Which pressure gives Sr2HfSnO6 (Fm-3m) a mean nearest-neighbour distance of 2.218 Å, within 0.001 Å, is determined here by calculations with PBE in SIESTA 5.4.2. Runs could be performed at 0, 2, 4 and 6 GPa and at no other settings.

The search begins at 0 GPa, which gives 2.236 Å. Here the value was too high, and pressure usually brings the atoms closer together. The next setting chosen on that basis was 4 GPa, giving 2.218 Å. That result is within the tolerance, and no further runs were needed.